For TaNb3O8 (C222), we look for the biaxial strain in the (100) plane that gives an in-plane stress of -5.27 GPa within 0.50 GPa, using r2SCAN calculations in VASP. The setup permits runs at -2, -1, +1 and +2 %. No intermediate or further settings enter the calculation.

We start at +1 % and obtain 2.47 GPa. So far the value is too high. We know that more stretching needs more tensile stress. The next run therefore uses -2 % and returns -5.30 GPa. This lies within the tolerance, and the search ends after two runs.